The target is a lattice parameter b of 5.377 Å for ScFeRh (Imma), within 0.002 Å. The setting to vary is the share of Fe replaced by Co. Each run uses PBE in VASP 6.6.1. Runs are possible only at 0, 25, 50 and 75 %.

At 25 %, the first run gives 5.373 Å.

The value is below the target. The direction is not yet known. A second run at 50 % gives 5.330 Å.

The value moved away from the target. We turn around and run at 0 %. It gives 5.384 Å.

No setting meets the target. The settings 0 % and 25 % are neighbours, and 5.377 Å lies between their results. Neither is close enough. The nearest is 25 %, which gives 5.373 Å. Linear interpolation puts the target at about 16 %.